# Setting the lattice parameter c of Ge5Sn3 (R3) by variation of share of Ge replaced by Si

The aim was to find the share of Ge replaced by Si at which the lattice parameter c of Ge5Sn3 (R3) reached 6.322 Å, within 0.010 Å. This was determined by calculations with r2SCAN in GPAW. Runs were possible only at the following settings: 0, 20, 60, 80 and 100 %.

The initial setting was 0 %, for which 6.460 Å was obtained. Because the opening run sat at an extreme of the range and its result exceeded the target, the search continued from the one side left open. Setting 60 % was tried next and yielded 6.316 Å. As this was within the tolerance, the search stopped at that point. Exactly 6.322 Å would be reached, by interpolation between the runs, at about 57.5 %.